## Selecting a crystal with a set minimum direct gap from crystals of space group Pm

Task: find which of 10 crystals of space group Pm has a minimum direct gap of 2.199 eV, within 0.100 eV. The minimum direct gap is calculated for one candidate at a time with PBEsol in CP2K 2026.2.

The following formation energies come from earlier calculations on the candidates.

| candidate | formation energy (eV/atom) |
|---|---|
| ZnCd3Te2Se2 | −0.4518 |
| ZrHf2TiO8 | −3.4857 |
| Hg2Pb6Se5S3 | −0.4389 |
| BaZn4Pb7S12 | −0.7686 |
| Ge2SnN4 | 0.0700 |
| ZrSn2N4 | −0.2893 |
| Zn2Pb6Se5S3 | −0.5282 |
| Ta3SbO10 | −2.3555 |
| Si4GeSnN8 | −0.7056 |
| Cd2Pb6Se5S3 | −0.5340 |

For crystals of space group Pm, the minimum direct gap is mostly smaller where the formation energy is higher, according to earlier results. The next candidate is chosen on this basis.

1. Run 1: Zn2Pb6Se5S3, giving 0.397 eV.
2. To raise the result, Ta3SbO10 is tried, with a lower formation energy of −2.3555 eV/atom. It gives 2.131 eV.

The search stops here, since this crystal matches 2.199 eV.